Which of 12 crystals that contain magnesium has an elastic constant C44 of 67 GPa, give or take 3 GPa? To answer this, we calculate the elastic constant C44 of one candidate after another, using MACE-MPA-0 in MACE.

The table below lists the volume per atom of every candidate, taken from earlier calculations.

| candidate | structure | volume per atom (Å³) |
|---|---|---|
| MgRh4O8 | R3m | 12.3 |
| Mg2InAgS4 | I-42m | 24.2 |
| Mg2TiGeSe6 | R3 | 23.3 |
| MgCu4P2 | P4_2/mnm | 13.8 |
| Mg4TeSe2S | I-42m | 27.7 |
| Mg2SnO4 | spinel | 11.6 |
| MgPt6PbO8 | Pm-3 | 12.4 |
| MgCuO2 | P-6m2 | 11.2 |
| MgBe3O4 | I-42m | 8.2 |
| Mg2ZnCuO4 | P4mm | 9.8 |
| La2MgPb | P6_3/mmc | 31.8 |
| Mg3Mn2Ni | P4/mmm | 16.2 |

Earlier results for crystals that contain magnesium show that those with a larger volume per atom mostly have a lower elastic constant C44, and we use this to guide the choice of candidates. The calculation for Mg2TiGeSe6, our first candidate, yields 7 GPa. That falls short of the target, so we move to MgCuO2, which has a smaller volume per atom of 11.2 Å³. The calculation gives 69 GPa. With this result the search is over, because this crystal is the one being sought.